A density of states near the Fermi level of 1.09 states/eV per atom, with a tolerance of 0.02 states/eV per atom, is to be found among 9 films that contain vanadium. Each candidate is calculated separately with PBEsol in GPAW.

Values of mean nearest-neighbour distance known from earlier calculations are listed below for each candidate:

```
candidate       crystal structure                     film  mean nearest-neighbour distance (Å)
VC(001)                 rock salt                   16.5 Å                               2.0225
VAl(11-20)                WC type                    6.8 Å                               2.5300
Ta2NbV2C5(001)               Immm                    7.7 Å                               2.1188
V2ZnAl(110)                P4/mmm                    5.5 Å                               2.5449
Ta2VC3(010)                  Immm                    8.7 Å                               2.0800
V2MnCo(110)                P4/mmm                    8.1 Å                               2.3811
VWSi4(010)                   Cmmm                    7.8 Å                               2.5057
VReW(001)                       –  13 Å, Re at the surface                               2.5428
V2W3(110)                    C2/m                    8.2 Å                               2.5160
```

For films that contain vanadium, earlier results show that a larger mean nearest-neighbour distance mostly goes with a higher density of states near the Fermi level. This was used to guide the choice. A first calculation for Ta2NbV2C5(001) yields 0.52 states/eV per atom. To bring the result up, V2ZnAl(110) was tried, having a larger mean nearest-neighbour distance of 2.5449 Å. It gives 1.10 states/eV per atom. A value of 1.10 states/eV per atom is found for V2ZnAl(110), which meets the target. Two runs were made.